At which biaxial strain in the (010) plane does the volume per atom of W3MoS8 (Pmm2) come to 17.18 Å³, within 0.03 Å³? We determine this with PBE+D3(BJ) in the unnamed plane-wave code. Only the settings -0.8, 0, +0.8 and +1.6 % are open to calculation.

Our first run uses 0 % and returns 17.41 Å³. The current result is too high. It is known that stretching a crystal usually gives it more volume. The search accordingly steps to −0.8 %, where the value becomes 17.18 Å³. This is close enough to the target of 17.18 Å³, which ends the search after two runs.